The question was which of 14 crystals that contain magnesium reaches an elastic constant C33 of 285.23 GPa within 7.00 GPa, and we answered it by calculating one candidate at a time with SevenNet-0 in SevenNet. For each candidate the formation energy is already known from earlier calculations:

\begin{tabular}{lrr}
\hline
candidate & structure & formation energy (eV/atom) \\
\hline
MgZnSn2O6 & R3 & -1.84 \\
MgFeGe & P-62m & -0.22 \\
Mg6CdSn & P4/mmm & -0.09 \\
Mg3SeO2 & P-3m1 & -1.94 \\
MgZn2SnO4 & P-42m & -1.55 \\
MgNiCu & P3m1 & 0.07 \\
Mg6ZnO7 & I4/mmm & -2.53 \\
Mg2Ti3GaO8 & R-3m & -2.69 \\
Mg2SiSnN4 & I-4 & -0.77 \\
MgHf2ZnO6 & R3 & -2.93 \\
MgZnCd2S4 & R3m & -0.86 \\
Mg2HfSnO6 & R3 & -2.66 \\
Cs3MgBr5 & I4/mcm & -1.84 \\
Mg4CuSe5 & I4/mmm & -0.94 \\
\hline
\end{tabular}

For crystals that contain magnesium, earlier results show a lower elastic constant C33 mostly where the formation energy is higher, so this trend guides the search. We started with Mg3SeO2, which gives 203.18 GPa. This is too low, so we turned to a crystal with a lower formation energy: Mg2Ti3GaO8, whose formation energy is −2.69 eV/atom, gives 288.26 GPa. This lies within the tolerance around the target of 285.23 GPa, so this crystal is the one sought, found after two runs.